For MgZnO2 (R-3m), we search for the biaxial strain in the (0001) plane at which the mean nearest-neighbour distance equals 2.1202 Å within 0.0010 Å. All runs use rigid-ion Morse in LAMMPS. Runs are possible at 0, +0.8, +1.6 and +2.4 %, and at no other setting.

A first run at +0.8 % returns 2.1046 Å. The current result is too low. We use the fact that stretching a crystal usually moves its atoms apart and choose +1.6 % as the next setting. This run gives 2.1126 Å. Through the last two results, a straight line hits the target near +2.36 %. At +2.4 %, the nearest setting we can use, we get 2.1206 Å. That is close enough to the target 2.1202 Å, and the search ends. It takes three runs in total.